In this section I look for the strain along [110] under uniaxial stress that brings the minimum direct gap of SiO2 (I-42d) to 6.428 eV, within 0.006 eV, with calculations done in the unnamed code at the r2SCAN level. Only the settings 0, +1, +2 and +3 % were available for the runs.

At 0 %, the first calculation gives 6.556 eV. Run one used an end setting and came out too high. That leaves settings on one side only. Next is +1 %, which gives 6.518 eV. From a linear estimate based on the last two runs, the target should be reached at about +3.4 %. Running at the nearest available setting, +3 %, gives 6.429 eV. This meets the target: at +3 % the result is 6.429 eV, after three runs in total.